### Identification of a crystal with a target volume per atom among crystals that contain boron

Which of 13 crystals that contain boron has a volume per atom of 7.8 Å³, within 0.4 Å³, was determined by calculating the volume per atom of the candidates one by one with PBEsol in Quantum ESPRESSO.

The following table gives the known mean atomic mass for each candidate.

```
candidate        mean atomic mass (u)
Ni6BC2 (P-62m)                   43.0
YRh3B (Pm-3m)                    81.7
AlB3P2N2 (R3m)                   18.7
YScBN3 (I4mm)                    31.1
VCrB7C (Pm)                      19.1
GaBAsN (P3m1)                    42.4
B2PN (P-3m1)                     16.7
Al2BP3 (C222_1)                  26.3
BN (rock salt)                   12.4
In5BN6 (Cm)                      55.7
MgTiB2O6 (R-3)                   19.0
AlB2P3 (I-4m2)                   23.6
Al2BAs3 (I-4m2)                  48.3
```

For crystals that contain boron, earlier results indicate that the volume per atom is mostly larger when the mean atomic mass is higher. This relation was applied in selecting the candidates.

For AlB3P2N2, the first candidate, the volume per atom was calculated as 9.9 Å³.

As the value was too high, BN was taken next because of its lower mean atomic mass of 12.4 u. A value of 5.3 Å³ was obtained.

According to a linear estimate, the target corresponded to a mean atomic mass of about 15.8 u. The next candidate was B2PN (16.7 u), which gave 7.6 Å³.

With this value, the crystal sought was found, and no further candidates were examined.